# Finding the biaxial strain in the (001) plane that gives NbVZnCdO7 (P1) a chosen mean nearest-neighbour distance

At which biaxial strain in the (001) plane does the mean nearest-neighbour distance of NbVZnCdO7 (P1) come to 1.8455 Å, within 0.0006 Å? The following runs with CHGNet 0.3.0 in the chgnet package settle this. Calculations are available only at the following settings: -3, -2, -1 and 0 %.

At 0 %, the first calculation gives 1.8496 Å.

The next run uses −2 %. It was chosen because the value so far is too high and because stretching a crystal usually moves its atoms apart. The result is 1.8415 Å.

A linear estimate based on the last two runs points to about −1.0 %. At −1 %, the closest setting available, we obtain 1.8453 Å.

That is close enough to 1.8455 Å to fall within the tolerance, and the search stops after three runs.